### Which pressure gives AlH3 (R-3c) the wanted mean nearest-neighbour distance

Search for AlH3 (R-3c): at what pressure is the mean nearest-neighbour distance equal to 1.6646 Å, within 0.0030 Å? Each run is a revPBE+D3(BJ) calculation in GPAW. Runs are available only at 0, 5, 10, 15 and 20 GPa.

The search starts at 0 GPa. The result is 1.7082 Å. Current value: too high. It is known that pressure usually brings the atoms closer together. That points to 5 GPa, which gives 1.6883 Å. A straight line through the last two runs reaches the target at about 11.0 GPa. The nearest setting available is 10 GPa. It gives 1.6726 Å. Still short of the target, in the right direction. The next run is at 15 GPa, giving 1.6589 Å. No available setting hits 1.6646 Å. Between 10 GPa and 15 GPa the result crosses the target, but both ends fall outside the tolerance. Nearest: 15 GPa, 1.6589 Å. Straight-line estimate: about 12.9 GPa.